For Fe5CuSe6 (R-3), a net spin moment per atom of 0.877 μB is wanted, with a tolerance of 0.006 μB. The biaxial strain in the (0001) plane is changed from run to run, and the net spin moment per atom is calculated each time with PBE in VASP 6.6.1. The choice of settings is limited, since a run can be set up only at 0, +0.5, +1 and +1.5 %.

A value of 0.838 μB is found in the first run, which is made at 0 %. The search was started at an extreme setting, and the result came out too low. Only one direction is left open. With +0.5 %, the next run yields 0.864 μB. The direction of the last step was correct, but a larger change is needed. The calculation is therefore repeated at +1.5 %, and 0.922 μB is found. Since the target falls between the values found at +0.5 % and +1.5 %, a setting between them is chosen next: +1 %. This gives 0.892 μB. The target of 0.877 μB lies between the results for the neighbouring settings +0.5 % and +1 %, but neither result is within the tolerance. No setting meets the target. The closest is +0.5 %, with 0.864 μB. A straight line between the two results reaches the target at about +0.73 %.